Here the density of GaAs (zinc blende) should come out at 5.479 g/cm³, within 0.010 g/cm³. The unknown is the biaxial strain in the (001) plane. We search for it with PBEsol runs in VASP 6.6.1. Calculations can be run at -4.5, -3, -1.5 and 0 %, and at no other setting.

To begin, we take 0 %. This yields 5.296 g/cm³. The result so far is too low. Physics gives a guide here: stretching a crystal usually lowers its density. Following it, we choose −3 % and obtain 5.484 g/cm³. That lies within the tolerance. The search is complete after two runs.